The task is to pick, from 15 crystals that contain zinc, a crystal whose volume per atom is 25.4 Å³, give or take 0.7 Å³. Each candidate is calculated in turn with PBE, using the unnamed plane-wave code. The following table gives the mean atomic mass of each candidate. These values are known before the search begins.

```
candidate           structure  mean atomic mass (u)
Zn2BeO3                P4/mmm                    31
ZnH2                CdI2 type                    22
Zn2Cd3Se                P-4m2                    91
Zn3CdO                   Cmmm                    65
KZn3               Cu3Au type                    59
Zn6O                     P3m1                    58
Zn2BeTeS2              P6/mmm                    55
Zn2CdSe3               P6_3mc                    80
Zn3S2O                  I-4m2                    46
MgZnO4                  F-43m                    26
Zn2W              cubic Laves                   105
Zn3SeS2                P6_3mc                    57
Y2Zn                 P4_2/nmc                    81
MgZn3O4                  Cmmm                    36
Zn4Ag4SiSnTe6Se4           P1                    96
```

Among crystals that contain zinc, a higher mean atomic mass mostly goes together with a larger volume per atom, as earlier results show. This gives us a useful hint for choosing the next candidate. The first candidate is Zn3CdO. Its volume per atom comes out as 18.4 Å³. Since the value is too low, a crystal with a higher mean atomic mass is chosen next. This is Zn4Ag4SiSnTe6Se4, with 96 u, and it gives 29.3 Å³. From a straight line through the two most recent results, we aim for a mean atomic mass of about 85 u. The nearest candidate left is Y2Zn, at 81 u, and the calculation gives 29.0 Å³. Since the value exceeds the target, the next candidate should have a lower mean atomic mass. The calculation for Zn2CdSe3, whose mean atomic mass is 80 u, gives 25.6 Å³. This falls within the tolerance, so the search is complete after four runs, and this crystal is our answer.